The task is to find which of 13 crystals that contain zinc has a transverse speed of sound of 2.422 km/s, within 0.070 km/s. The transverse speed of sound is calculated for one candidate at a time, with PBEsol in the unnamed code. The mean atomic mass of every candidate is already known. It is listed below.

| candidate | structure | mean atomic mass (u) |
|---|---|---|
| Zn2SiGeSb4 | I-4 | 89.8 |
| Zn3Ga3SbAs2S3 | Cm | 64.4 |
| Zn2Hg2TeSe2S | P3m1 | 106.2 |
| HfZn3AlGa2 | C2/m | 77.3 |
| Mg2Zn2CdO5 | Imm2 | 37.2 |
| Mg3ZnF8 | Immm | 24.2 |
| Zn2SiSnP4 | I-4 | 50.2 |
| Mg2ZnCd3Te6 | P31m | 101.4 |
| MgZnSn2O6 | R3 | 42.3 |
| ZnP4 | P2_1/c | 37.9 |
| Zn5Te4Se | R3m | 91.6 |
| ZnCdC2N4 | P-3m1 | 32.2 |
| ZnCu | NiAs type | 64.5 |

Earlier results cover crystals that contain zinc. In them, a lower transverse speed of sound usually accompanies a higher mean atomic mass. That trend guides which candidate comes next. The search starts with Zn5Te4Se. The result is 2.085 km/s. The result is too low. Next comes ZnCu, with a lower mean atomic mass of 64.5 u. Its value is 2.373 km/s. That is the crystal looked for. No further candidates are needed.